We determine, with PET-OMAD-S in UPET, the strain along [11-20] under uniaxial stress at which MgZn2CdO4 (P3m1) attains a uniaxial stress of 1.9 GPa to within 0.2 GPa. The accessible settings are restricted to -2, -1, +1 and +2 %.

At -2 %, the result is -1.9 GPa. With the value too low, the next step follows from physics: more stretching needs more tensile stress. Hence -1 %, giving -1.0 GPa. From a straight line through the last two points, the target lies near +2.2 %. The run at +2 %, closest to it, yields 1.8 GPa. This is within tolerance of the target, and no further runs are needed.

The following table collects all runs above, in order of execution.

| strain (%) | uniaxial stress (GPa) |
|---|---|
| -2 | -1.9 |
| -1 | -1.0 |
| 2 | 1.8 |